I have 10 crystals that contain nitrogen to choose from, and I want one with an effective electron mass of 0.335 mₑ within 0.020 mₑ. I compute the effective electron mass for one candidate at a time, with rev-vdW-DF2 in VASP. Before these calculations, the structures had been relaxed with PBE.

For each candidate, the minimum direct gap from earlier calculations is listed below.

| candidate | structure | minimum direct gap (eV) |
|---|---|---|
| YScGa4N6 | Cm | 2.602 |
| Al5GaN6 | Cm | 3.603 |
| Y2Sc3AlN6 | Cm | 0.728 |
| YAlN2 | C2/m | 2.007 |
| Ge2SnN4 | R3m | 0.758 |
| Hf5GeN8 | I-4 | 1.947 |
| Y2Sc3GaN6 | Cm | 0.827 |
| Si5GeN8 | I-4 | 3.688 |
| YAl2In2N5 | Cm | 1.309 |
| ZnSiN2 | R-3m | 2.639 |

Earlier results for crystals that contain nitrogen indicate that the effective electron mass tends to be larger when the minimum direct gap is larger, so I chose candidates with this in mind. I started with ZnSiN2. Its effective electron mass comes out as 0.424 mₑ. Since the result is too high, I moved to YAlN2, whose minimum direct gap is smaller at 2.007 eV. The result is 0.321 mₑ. This crystal meets the target of 0.335 mₑ, and I stopped the search here.